We have 8 crystals of space group P-31m. We want one whose maximum zone-centre phonon frequency without LO shift is 164.0 cm⁻¹, give or take 4.0 cm⁻¹. The maximum zone-centre phonon frequency without LO shift comes from PBE+D3(BJ) calculations in VASP, one crystal after another. The table below gives the mean atomic mass of all candidates. These values are known beforehand.

| candidate | mean atomic mass (u) |
|---|---|
| BiCl3 | 78.8 |
| Pt2SnS6 | 77.9 |
| ScI3 | 106.4 |
| ZrHf2Se6 | 102.4 |
| YI3 | 117.4 |
| BiI3 | 147.4 |
| GeSn2Se6 | 87.1 |
| AsI3 | 113.9 |

Among crystals of space group P-31m, earlier results link mean atomic mass and maximum zone-centre phonon frequency without LO shift: those with a higher mean atomic mass mostly have a lower maximum zone-centre phonon frequency without LO shift. This helps us pick.

The search begins with BiI3, which gives 136.8 cm⁻¹. Too low. We move to a lower mean atomic mass and pick AsI3, whose mean atomic mass is 113.9 u. This gives 199.5 cm⁻¹. Since the result is too high, we choose a crystal with a higher mean atomic mass. This is YI3, at 117.4 u. Its result is 189.8 cm⁻¹. Result: no match. By the search rule and the data so far, the mean atomic mass should lie between 117.4 u and 147.4 u. The remaining candidates all fall outside this range. Closest result: YI3, with 189.8 cm⁻¹.